One at a time, candidates from 13 sheets that contain selenium are calculated with rev-vdW-DF2 in CP2K 2026.2, until one shows an electron affinity of 5.17 eV within 0.05 eV. Before these calculations, the structures were relaxed with a different method, PBE+D3(BJ). Earlier calculations provide the band gap for all candidates, shown in the table.

```
candidate           form  band gap (eV)
ZrHf2Se4S2  single layer          0.559
ZrHfSe4         2 layers          0.329
ZrSe3       single layer          0.237
PtSnSe4     single layer          0.850
Pt2SnSe6        2 layers          0.769
Hf3Se2S4    single layer          0.868
GaSe            2 layers          1.365
In3Se2S     single layer          1.606
WSe2            4 layers          0.989
W2Se3S          2 layers          1.308
Hf3Se5S         2 layers          0.601
ZrHf2Se2S4      2 layers          0.748
PtSe2           2 layers          0.225
```

In earlier results for sheets that contain selenium, band gap and electron affinity have mostly moved in opposite directions, a larger band gap going with a smaller electron affinity. This helps decide which candidate to try.

First, GaSe is calculated. Its electron affinity is 4.24 eV. The result is below the target. The next candidate, ZrHf2Se4S2, has a smaller band gap of 0.559 eV and gives 5.31 eV. By a linear estimate from the last two results, the target lies near a band gap of 0.664 eV. The closest remaining candidate is Hf3Se5S (0.601 eV), which gives 5.16 eV. This is the crystal the search was looking for, found after three runs.